For Li4YTaO6 (C2), the strain along [100] under uniaxial stress is varied until the volume per atom is 10.131 Å³ within 0.007 Å³. Each run is a PBEsol calculation in VASP 6.6.1. Calculations are available at 0, +0.8, +1.6 and +2.4 % and at no other settings.

First run at +2.4 % gives 10.280 Å³.

Current result too high, and stretching a crystal usually gives it more volume, so the search moves to +1.6 %. Result: 10.229 Å³.

By a straight line through the last two points, the target lies at about +0.06 %. The run at 0 %, the closest setting available, gives 10.130 Å³.

The search ends with this run, as the result lies within the tolerance.